# Selection from crystals that contain tungsten by effective hole mass

Target: an effective hole mass of 0.68 mₑ within 0.02 mₑ, among 10 crystals that contain tungsten. Each candidate was calculated individually with optB88-vdW using CP2K 2026.2. Atomic positions and cell parameters were taken from earlier relaxations with r2SCAN+D3(BJ).

The candidates and their minimum direct gaps, as obtained in earlier calculations, are as follows.

| candidate | minimum direct gap (eV) |
|---|---|
| W3MoTe4Se4 (Cm) | 1.1 |
| W4SeS7 (Cm) | 1.5 |
| W2Mo3Se7S3 (Cm) | 1.5 |
| WAsBr (P6_3mc) | 1.0 |
| W2Se3S (Pmc2_1) | 1.3 |
| W4TeSe6S (Cm) | 1.3 |
| W3Se2S4 (Cm) | 1.4 |
| W2TeSe2S (Cm) | 1.2 |
| WMo3Se2S6 (Imm2) | 1.1 |
| W2Mo2Se5S3 (Cm) | 1.3 |

Within crystals that contain tungsten, earlier results link a larger minimum direct gap to a smaller effective hole mass in most cases. The candidates were chosen on this basis.

First, W4TeSe6S was calculated. The result is 0.90 mₑ. Since the value exceeds the target, W4SeS7 was taken next because of its larger minimum direct gap of 1.5 eV. The result is 0.69 mₑ. The result matches the target of 0.68 mₑ within the tolerance, so this is the crystal sought.